**Tuning the band gap of In6Se5S (single layer) through the biaxial strain in its plane**

The question addressed by these LDA calculations in SIESTA is at which biaxial strain in its plane the band gap of In6Se5S (single layer) equals 2.084 eV, within a tolerance of 0.040 eV. Runs can be performed at -2.4, -1.2, 0, +1.2 and +2.4 %, and at no settings in between.

At +2.4 %, the first calculation gives a value of 1.295 eV.
The opening run sat at one end of the available settings, and the value it produced was too low. The remaining candidates all lie on one side, so 0 % comes next. Its result is 1.737 eV.
From the last two runs, a linear estimate puts the target at about −1.9 %. The closest setting available is −2.4 %, and there the result is 2.078 eV.
The value is close enough to the target, and the search ends after three runs.